### Finding the pressure at which MgZn2SeS2 (P3m1) reached a chosen lattice parameter c

Using PET-MAD-S 1.6 in UPET, we searched for the pressure at which the lattice parameter c of MgZn2SeS2 (P3m1) came to 9.517 Å, within 0.009 Å. The only settings at which runs could be carried out were 0, 1, 2, 3 and 4 GPa.

The first setting tried was 3 GPa, and the result was 9.550 Å.

At this point the value was too high. From physics, pressure usually shortens the lattice parameters. Following this, 4 GPa was run next and gave 9.511 Å.

Since this lay within the tolerance, no further runs were needed, and two runs had been made in total.